Pressure needed for a chosen volume per atom in KLaAs (Imm2)

Which pressure brings the volume per atom of KLaAs (Imm2) to 29.34 Å³ within 0.20 Å³? Runs with PET-MAD-S 1.6 in UPET answer this. Calculations exist for 0, 2, 4 and 6 GPa and for no other settings.

We start at 6 GPa. The result is 27.06 Å³. Because pressure lowers the volume per atom, a result that is too low calls for a move toward 4 GPa. That run gives 28.07 Å³.

A straight line through the last two points gives about 1.5 GPa. The nearest available setting is 2 GPa. It yields 29.28 Å³. The result meets the tolerance. We stop here.